# In search of the right strain along [001] under uniaxial stress: the transverse strain of Na2MgSe2 (Ibam)

At which strain along [001] under uniaxial stress does the transverse strain of Na2MgSe2 (Ibam) reach 0.27 %, within 0.05 %? Calculations with PBEsol in VASP are used to answer this question. Calculations are available only at the following settings: -2.4, -1.2, +1.2 and +2.4 %.

The first run, at +1.2 %, gives -0.24 %. It is well established that a crystal that is stretched in one direction usually shrinks across it. As the current result was too low, the setting -1.2 % was the sensible next choice, and it returned 0.25 %. The value is acceptably close to 0.27 %, and no further runs are required.